**A target formation energy in crystals that contain vanadium**

Here's the question. We have 11 crystals that contain vanadium. Which one has a formation energy of −0.38 eV/atom, within 0.09 eV/atom? We calculate the formation energy with PBE in VASP, one candidate at a time. Here's the mean atomic mass of each candidate. That part is known already.

| candidate | mean atomic mass (u) |
|---|---|
| ScVC2 (R-3m) | 30.0 |
| Ti8V2C3N3 (P3m1) | 35.2 |
| Ti3V5C4 (P3m1) | 37.2 |
| MgV2O4 (spinel) | 27.2 |
| VNiCu (Imm2) | 57.7 |
| V2W5N7 (Amm2) | 79.9 |
| VWO4 (P2_1/c) | 49.8 |
| HfTiV2S8 (Cmm2) | 48.7 |
| Ba2VSbO6 (Amm2) | 54.3 |
| Ta2VMn3Ga3 (Ima2) | 87.4 |
| Mg2VIr5C2 (P4/mbm) | 108.5 |

Earlier results for crystals that contain vanadium show a pattern. Those with a higher mean atomic mass mostly have a higher formation energy. We use that to pick the next candidate. First candidate: VWO4. Result: −2.14 eV/atom. The value is too low, so we move to a higher mean atomic mass. We take Ta2VMn3Ga3 (87.4 u) and get −0.12 eV/atom. From the last two points, a straight line gives a mean atomic mass of roughly 82.6 u. V2W5N7 is closest among the rest, at 79.9 u. We get −0.43 eV/atom. This crystal fits. The search ends here.